# Search among crystals that contain zinc by elastic constant C11

Calculations with PET-OMAD-S in UPET 0.3.1 are made, candidate by candidate, to find which of 8 crystals that contain zinc reaches an elastic constant C11 of 97.98 GPa within 8.00 GPa.

For each candidate, the volume per atom has been obtained in earlier calculations. The values are as follows.

```
candidate             volume per atom (Å³)
KZnAs (P6_3/mmc)                      25.8
Zn2Si (antifluorite)                  16.4
Zn4CdS5 (I-4m2)                       20.2
ZnCd2Te3 (I-4m2)                      32.1
Na2Zn3Te4 (P-43m)                     29.6
Zn3HgTe2Se2 (P3m1)                    26.7
LiZnN (half-Heusler)                   9.5
ZnAgPt6 (P4/mmm)                      14.9
```

For crystals that contain zinc, earlier results indicate that the elastic constant C11 is mostly lower where the volume per atom is larger. Candidates are chosen accordingly.

The elastic constant C11 of ZnAgPt6, taken first, comes out as 274.25 GPa. As the last value lies above the target, Na2Zn3Te4, with a larger volume per atom of 29.6 Å³, follows. It yields 45.84 GPa. A straight line through the last two results puts the target at a volume per atom of about 26.2 Å³. Of the remaining candidates, KZnAs comes nearest (25.8 Å³) and gives 100.63 GPa. This is the crystal that was looked for. The search is concluded after three runs.